### Crystals of two elements: crystal with a given mean nearest-neighbour distance

Of 16 crystals of two elements, one with a mean nearest-neighbour distance of 2.545 Å, within 0.030 Å, is sought. Each candidate is calculated in turn with SCAN+rVV10 in VASP. Already available for all candidates is the mean atomic mass:

| candidate | structure | mean atomic mass (u) |
|---|---|---|
| ScN | zinc blende | 29 |
| Ta3Ru | Fm-3m | 161 |
| BeS | P-3m1 | 21 |
| HgS | zinc blende | 116 |
| SrO | rock salt | 52 |
| CdTe | P3_121 | 120 |
| TiN | NiAs type | 31 |
| CdSe | rock salt | 96 |
| MoP | WC type | 63 |
| InBi | zinc blende | 162 |
| Ti4C3 | Cmmm | 33 |
| Ta2Se5 | Cmmm | 108 |
| Rh2Ru | Immm | 102 |
| PtRu | P4/mmm | 148 |
| HfO2 | rutile | 70 |
| TiSe5 | Cmcm | 74 |

Among crystals of two elements, a higher mean atomic mass has mostly gone with a larger mean nearest-neighbour distance in earlier results. The choice of candidate follows this trend.

First candidate: Ti4C3, with a mean nearest-neighbour distance of 2.114 Å.

Below the target, so the choice moves to a higher mean atomic mass. Ta2Se5 (108 u) gives 2.488 Å.

The linear estimate for the mean atomic mass is about 119 u, and of the remaining candidates CdTe comes nearest, with 120 u. It gives 2.829 Å.

Estimate (straight line, last two results): mean atomic mass of 110 u. Remaining candidate closest to it: HgS, 116 u. Result: 2.549 Å.

This meets the target of 2.545 Å, so the search ends with this crystal.